We want to find the pressure at which BaNi2As2 (I4/mmm) has a density of 8.0 g/cm³, give or take 0.1 g/cm³. To get there, we run MACE-MPA-0 in MACE 0.3.16. Keep in mind that the choices are 0, 4, 8 and 16 GPa. We can't do a run at any other setting.

The first run, at 0 GPa, gives 6.7 g/cm³. We know that pressure raises the density. With the current value too low, the sensible next step is 8 GPa, and that gives 7.4 g/cm³. A linear estimate based on the last two runs says about 14.9 GPa. The nearest setting we have is 16 GPa, giving 8.0 g/cm³. So we're within the tolerance, and that ends the search.